The search varies the biaxial strain in the (0001) plane until the volume per atom of Zn2Cd2Te3Se (R3m) matches 30.3 Å³ within 0.1 Å³, using MACE-MPA-0 in MACE. Only the settings -3.6, -2.4, -1.2 and 0 % are available for this search.

The search begins at -1.2 %, which yields 31.0 Å³.
The current value is too high. It is known that stretching a crystal usually gives it more volume. This points the search to -3.6 %, and the run there gives 30.0 Å³.
A straight line through the two latest results meets the target near -2.9 %. The closest available setting is -2.4 %, which gives 30.5 Å³.
Between the neighbouring settings -3.6 % and -2.4 % the result passes 30.3 Å³, yet neither setting reaches the tolerance. The search reports -2.4 % as the closest, with 30.5 Å³, and estimates from a straight line that the target lies at about -2.9 %.